A crystal with the wanted maximum zone-centre phonon frequency without LO shift among crystals that contain ruthenium

This entry follows a search through 9 crystals that contain ruthenium for a maximum zone-centre phonon frequency without LO shift of 176.77 cm⁻¹, within 20.00 cm⁻¹. Each candidate is calculated in turn with GFN1-xTB, using tblite.

From earlier calculations, the candidates have the following values of volume per atom:

```
candidate,structure,volume per atom (Å³)
Ru11Mo,R32,14.496
NiRu7,Im-3m,14.702
IrRu3O8,C2/m,10.787
PtRu7,Fmm2,14.510
Ru11W,R32,14.312
IrRu3O8,P2/m,10.790
TaRu11,R32,14.054
NbRu3O8,R-3,9.863
Ru3PbO8,C2/m,11.812
```

Among crystals that contain ruthenium, a larger volume per atom has mostly gone with a lower maximum zone-centre phonon frequency without LO shift in earlier results, and the search uses that as a guide. A first calculation for NbRu3O8 gives a maximum zone-centre phonon frequency without LO shift of 454.32 cm⁻¹. Since that is too high, we pick Ru3PbO8, whose volume per atom is larger at 11.812 Å³. Its result is 633.42 cm⁻¹. That went the wrong way: Ru3PbO8 is further from the target, which shows that the volume per atom doesn't decide everything. We carry on. Since that is too high, we pick NiRu7, whose volume per atom is larger at 14.702 Å³. Its result is 128.78 cm⁻¹. A linear estimate from the last two results points to a volume per atom of about 14.427 Å³. The closest remaining candidate is Ru11Mo, at 14.496 Å³, and it gives 193.37 cm⁻¹. That fits, so the search stops with this crystal.